The aim is to find, among 13 crystals of space group I-4 that contain sulfur, a crystal with a lattice parameter c of 10.155 Å, to within 0.060 Å. Each candidate is calculated in turn with LDA in CP2K. The table shows the mean atomic mass, which is known for all candidates.

| candidate | mean atomic mass (u) |
|---|---|
| AlGaAg2S4 | 55.09 |
| YInAg2S4 | 68.46 |
| AlGaCu2S4 | 44.00 |
| ZnAg2SnS4 | 66.01 |
| ZnCuAgSnS4 | 60.47 |
| BPS4 | 28.34 |
| YGaCu2S4 | 51.75 |
| GaAg2BS4 | 53.06 |
| MgZnGaAgS4 | 49.44 |
| ZnGa2S4 | 47.58 |
| CaMgAlAgS4 | 40.93 |
| GaTlCu2S4 | 66.18 |
| GaInCu2S4 | 54.98 |

For crystals of space group I-4 that contain sulfur, earlier results show mean atomic mass and lattice parameter c mostly rising together: a higher mean atomic mass usually means a larger lattice parameter c. I pick candidates accordingly.

1. Starting with YGaCu2S4, I obtain 11.131 Å.
2. That is too high, so I turn to a crystal with a lower mean atomic mass: CaMgAlAgS4, at 40.93 u. It gives 10.841 Å.
3. Above the target, so the next candidate should have a lower mean atomic mass. BPS4, at 28.34 u, gives 8.033 Å.

Outcome: no match. By my results and the rule guiding the search, the wanted mean atomic mass lies between 28.34 u and 40.93 u. None of the candidates I have not yet tried falls inside those bounds. The closest was CaMgAlAgS4, at 10.841 Å.